## Finding the biaxial strain in the (0001) plane that gives WMoN2 (P-3m1) the wanted density

Question: at which biaxial strain in the (0001) plane does WMoN2 (P-3m1) reach a density of 12.669 g/cm³, to within 0.010 g/cm³? The answer comes from SevenNet-l3i5 calculations run in SevenNet 0.13.0. Runs exist for -1.5, -1, -0.5 and 0 % and for no other settings.

The first run, at 0 %, gives 12.410 g/cm³.
The value so far is too low. Since stretching a crystal usually lowers its density, the next setting to try is -0.5 %, which gives 12.493 g/cm³.
A straight line through the last two runs reaches the target at about -1.56 %. The nearest available setting is -1.5 %, which gives 12.671 g/cm³.
It is within the tolerance, so the search is done after three runs.